Let's find which share of Pb replaced by Sn brings the density of Pb4TeSe2S (Pmmm) to 7.82 g/cm³, within 0.10 g/cm³. The calculations use PET-OMat-S in UPET. The set of possible runs is limited to 0, 25, 50, 75 and 100 %.

So first we try 50 %. That gives 6.80 g/cm³. We're below the target, and from one run we can't see which way to go. The next run, at 100 %, gives 5.81 g/cm³. We moved away from the target, so the next run is on the other side, at 0 %, giving 7.77 g/cm³. This is close enough to the target of 7.82 g/cm³, and we can stop.